Finding the biaxial strain in the (0001) plane at which W3MoTe8 (P-6m2) reaches a target minimum direct gap

Question: at which biaxial strain in the (0001) plane does the minimum direct gap of W3MoTe8 (P-6m2) reach 1.02 eV, within 0.02 eV? Calculations with LDA in SIESTA answer it. A prior relaxation with rev-vdW-DF2 supplies the structures used here. Runs are possible only at -3, -1.5, 0, +1.5 and +3 %.

Starting at 0 %, the calculation returns 0.89 eV. The result falls short of the target. With one run the direction is unknown, so the next run uses -1.5 %, which gives 1.02 eV. With this result inside the tolerance, the search ends. It takes two runs in all.